## Finding a target minimum direct gap among crystals that contain copper

Question: which of these 12 crystals that contain copper reaches a minimum direct gap of 2.205 eV, within 0.090 eV? We answer it with AM05 in VASP, one candidate per run. We already know the mean atomic mass of all candidates. The table gives it.

| candidate | structure | mean atomic mass (u) |
|---|---|---|
| Na2LiCuSe2 | P-6m2 | 45.73 |
| Na2LiCuS2 | P-6m2 | 30.10 |
| Ga2CuPS2 | I-4m2 | 49.68 |
| AlCuO2 | P6_3/mmc | 30.63 |
| Cu2O | Pn-3m | 47.70 |
| GaCuO2 | P6_3/mmc | 41.32 |
| Ga3CuP2Te2 | P-4m2 | 73.73 |
| Ga3CuP2Se2 | P-4m2 | 61.58 |
| AlGaCu2O4 | P-3m1 | 35.97 |
| ScGaCu2O4 | P-3m1 | 38.22 |
| AlCuO2 | R-3m | 30.63 |
| ScCuS2 | I-42d | 43.16 |

Earlier results for crystals that contain copper show a pattern. Those with a higher mean atomic mass mostly have a smaller minimum direct gap. This guides our choice.

Candidate 1 is AlCuO2 (P6_3/mmc). We get a minimum direct gap of 2.576 eV.

The result is too high. Next comes a crystal with a higher mean atomic mass. We take AlGaCu2O4 (35.97 u) and get 2.150 eV.

So this crystal is the one we wanted. We stop.